**On the biaxial strain in the (001) plane required for a chosen strain normal to the plane in SiGeSn2O8 (Pm)**

Using VASP at the PBEsol level, we search for the biaxial strain in the (001) plane at which SiGeSn2O8 (Pm) attains a strain normal to the plane of -1.7 %, to within 0.2 %. The search is restricted to the discrete settings -1.5, -0.75, +0.75 and +1.5 %.

A first run is performed at -0.75 % and gives 0.9 %. The present value is too high. Because a crystal that is stretched in a plane usually gets thinner across it, the appropriate next setting is +0.75 %, and this yields -0.9 %. A linear estimate from the two latest runs gives approximately +1.42 %. Running at the nearest available setting, +1.5 %, yields -1.7 %. As this matches -1.7 % within the tolerance, the procedure is complete after three runs.